# Searching among crystals that contain aluminium for a crystal with a chosen bulk modulus

Among 10 crystals that contain aluminium, one with a bulk modulus of 111 GPa within 4 GPa is sought. The calculations use PBEsol in the unnamed plane-wave code, one candidate at a time. Each candidate's shortest interatomic distance, taken from earlier calculations, appears in the following table.

| candidate | shortest distance (Å) |
|---|---|
| TiAl2 (Cmmm) | 2.70 |
| Ti3Al (P6_3/mmc) | 2.79 |
| TiAl3 (I4/mmm) | 2.70 |
| Cr2AlB2 (Cmmm) | 1.75 |
| AlRh (CsCl type) | 2.57 |
| Ti4AlN3 (P6_3/mmc) | 2.05 |
| Al12W (Im-3) | 2.71 |
| Nb2AlC (P6_3/mmc) | 2.17 |
| MgAl2O4 (spinel) | 1.92 |
| Nb3Al (Pm-3n) | 2.57 |

Guiding the choice is a rule from earlier results for crystals that contain aluminium: as shortest interatomic distance rises, bulk modulus mostly falls.

For the first candidate, Al12W, the bulk modulus comes out at 97 GPa.

Too low. Next is AlRh, whose shortest interatomic distance of 2.57 Å is smaller, with a result of 212 GPa.

Too high. Next is TiAl2, whose shortest interatomic distance of 2.70 Å is larger, with a result of 115 GPa.

The search is complete after three runs, since this crystal meets the target.